At which biaxial strain in the (001) plane does the minimum direct gap of Ge2SeS (Pmc2_1) reach 1.537 eV, within 0.020 eV? Calculations with HSE06@PBE in GPAW 26.7.0 answer this. The crystal structures were relaxed beforehand with another method, rev-vdW-DF2. Only the values -1.2, 0, +1.2 and +2.4 % can be sampled in the calculations.

A first run at 0 % yields 1.719 eV. The result is above the target. A single run cannot show the direction, so the next run is at -1.2 %. It gives 1.525 eV. This value is close enough to the target. The search is complete after two runs.